For 9 crystals that contain oxygen I look for a refractive index of 2.6, allowing 0.1. The refractive index is calculated in the unnamed code with r2SCAN, one candidate after another. For each candidate, the table gives its band gap from earlier calculations.

| candidate | structure | band gap (eV) |
|---|---|---|
| CaSO4 | F-43m | 5.72 |
| ThSn2O6 | P-31m | 3.99 |
| AlI3O9 | P6_3 | 4.00 |
| K2BrClO6 | R3m | 4.84 |
| Th2SeSO2 | P4mm | 1.39 |
| ZrTiO4 | I4_1md | 2.75 |
| BaSrTe4O12 | Amm2 | 2.54 |
| SrSb2O6 | P-31m | 3.73 |
| MgV2O6 | C2/m | 2.95 |

In earlier results for crystals that contain oxygen, crystals with a larger band gap mostly had a lower refractive index. I rely on this when picking the next candidate. I start with K2BrClO6 and obtain 1.6. That is too low, so I turn to a crystal with a smaller band gap: Th2SeSO2, whose band gap is 1.39 eV. It gives 2.7. This crystal meets the target of 2.6, so the search ends here.